At what share of Zr replaced by Hf does Zr2NiPtGe2 (P-4m2) reach a volume per atom of 18.09 Å³, within 0.02 Å³? Calculations with r2SCAN in the unnamed plane-wave code can answer that, as follows. Runs can be set up at 0, 33.3, 66.7, 83.3 and 100 %, but not at any setting other than these.

The first calculation is at 100 % and yields 17.89 Å³. At an end of the range, the first value was too low. There is nothing further out to try, so the search steps inward to 66.7 %, where the value is 17.99 Å³. The linear estimate from the last two runs is about 33 %. The nearest setting I can use is 33.3 %, and it gives 18.10 Å³. That falls within the tolerance around the target, which ends the search.

Here are all the runs described above, in the order they were made:

```
share replaced (%)  volume per atom (Å³)
100                                17.89
66.7                               17.99
33.3                               18.10
```